## Finding the thickness of a hydrogen-capped film with (10-10) faces for a target band gap in SiC (wurtzite)

We look for the thickness of a hydrogen-capped film with (10-10) faces that brings the band gap of SiC (wurtzite) to 4.8 eV (tolerance 0.1 eV), calculating with GLLB-SC in GPAW. Structures come from an earlier relaxation with r2SCAN. Settings available for runs: 8, 10.7, 13.3 and 16 Å. Intermediate values are not covered.

We start at 13.3 Å and obtain 4.3 eV. That is too low, and one run does not show which way to go, so a second run is made at 10.7 Å. It gives 4.5 eV. This moves toward the target without reaching it. Going on to 8 Å gives 4.8 eV. This is within the tolerance, so the search ends.